Which of 11 films that contain thallium has an electron affinity of 2.643 eV, within 0.050 eV? To find out, we calculate the electron affinity of one candidate after another with PBE in GPAW. The table below gives the band gap of the candidates, as obtained in earlier calculations.

```
candidate,crystal structure,film,band gap (eV)
CsTlBrCl(110),P4mm,13.7 Å,3.3
TlI(001),–,"8 Å, Tl at the surface",3.0
CsTl2Cl3(001),–,"11 Å, Tl at the surface",3.4
TlBiSeS(100),C2/m,7.5 Å,0.9
TlBi(110),zinc blende,5.0 Å,0.4
TlAgTe(010),Pnma,9.9 Å,1.2
KTlI2(110),P4/mmm,12.2 Å,2.6
Tl2Ag2AsCl(100),Pmn2_1,4.6 Å,1.2
TlSbTe2(11-20),R-3m,9.0 Å,0.9
TlBiSe2(11-20),R-3m,8.6 Å,1.2
TaTlS3(010),Pnma,3.5 Å,1.3
```

Among films that contain thallium, a larger band gap has mostly gone together with a smaller electron affinity in earlier results. The search uses this as a guide. The search begins with TlAgTe(010). Its calculated electron affinity is 3.494 eV. That is above the target, so we choose KTlI2(110), whose band gap of 2.6 eV is larger. It gives 2.671 eV. The search is complete after two runs, with this crystal as the result.